Finding the biaxial strain in the (0001) plane that gives HfAlC2 (R-3m) the wanted mean nearest-neighbour distance

The goal is a mean nearest-neighbour distance of 2.2457 Å for HfAlC2 (R-3m), with a tolerance of 0.0020 Å, and the setting we vary is the biaxial strain in the (0001) plane. Each run is a PBE calculation in VASP. Runs exist for -1, 0, +1 and +2 %. Those are the only settings we can pick from.

Starting at +2 %, the result is 2.2571 Å.
The value so far is too high. We know that stretching a crystal usually moves its atoms apart, so the next setting should lie on the side that corrects this. That points to +1 %, which gives 2.2452 Å.
Since this is within the tolerance of the target value, there is no need for another run.
If we interpolate between the runs, exactly 2.2457 Å would come at about +1.04 %.